# Finding the thickness of a film with (11-20) faces that gives CoRh (WC type) the wanted mean nearest-neighbour distance

At which thickness of a film with (11-20) faces does the mean nearest-neighbour distance of CoRh (WC type) reach 2.4246 Å, within 0.0020 Å? I ran SevenNet-l3i5 calculations in SevenNet 0.13.0 to find out. The runs are limited to the following settings: 3.9, 5.2, 6.5 and 7.9 Å.

The first calculation, at 3.9 Å, gives 2.4448 Å. The value from the first run is too high, and that run used the end setting of the range. So the only settings worth trying are on the opposite side. With 6.5 Å the result is 2.4043 Å.

With the target bracketed by 3.9 Å and 6.5 Å, 5.2 Å is the next setting to try, and it gives 2.4236 Å. That is within the tolerance, so the search stops here.